The aim here is to find the strain along [010] under uniaxial stress at which AlGa3O6 (Cm) has a minimum direct gap of 2.50 eV, give or take 0.01 eV. Each run uses PBE in VASP. Runs can be done only at -1.6, -0.8, 0, +0.8 and +1.6 %, and at no other settings.

First up is 0 %, giving 2.47 eV.
Since the result is below the target and one run cannot show the way, the next run is at +1.6 %. It comes out at 2.40 eV.
A straight line through the last two runs reaches the target at about -0.69 %. The nearest available setting is -0.8 %, which gives 2.50 eV.
That falls within tolerance, which finishes the search in three runs.